Locating a crystal of a given effective electron mass among crystals of space group Fm-3m

The target is an effective electron mass of 0.31 mₑ, within 0.02 mₑ, among 12 crystals of space group Fm-3m. We evaluate the candidates singly with PBE in VASP 6.6.1.

Previous calculations supply the band gap for each candidate, listed here.

\begin{tabular}{lr}
\hline
candidate & band gap (eV) \\
\hline
Ba2MgTeO6 & 1.824 \\
Ba2TaAsO6 & 2.368 \\
Cs2SiF6 & 6.897 \\
Ba2CaMoO6 & 2.107 \\
RbKMg2F6 & 6.918 \\
Rb2TaNbO6 & 1.695 \\
Ba2LiAgF6 & 2.671 \\
Ca2MgTeO6 & 2.585 \\
LaF3 & 4.962 \\
Sr2MgTeO6 & 2.237 \\
Ba2BiSbO6 & 1.627 \\
Ba2ZrPbO6 & 1.916 \\
\hline
\end{tabular}

The choice follows a trend in earlier results for crystals of space group Fm-3m: a larger band gap usually comes with a larger effective electron mass. We begin with Ba2CaMoO6, which gives 0.88 mₑ. Since the value lies above the target, we choose a smaller band gap and calculate Ba2BiSbO6 (1.627 eV), which gives 0.31 mₑ. This crystal meets 0.31 mₑ, and the search concludes.